The question addressed here is at which biaxial strain in the (100) plane the density of Si2GeO6 (C222) reaches 2.79 g/cm³, within 0.01 g/cm³. It is answered by PBEsol calculations in VASP 6.6.1. Within the present scheme, calculations are possible exclusively at -3, -1.5, 0, +1.5 and +3 %.

A first calculation at 0 % gives 2.83 g/cm³.
The current value is too high. It is known that stretching a crystal usually lowers its density. The search therefore moves to +1.5 %, which yields 2.79 g/cm³.
This value meets the target of 2.79 g/cm³ within the tolerance, and no further run is needed.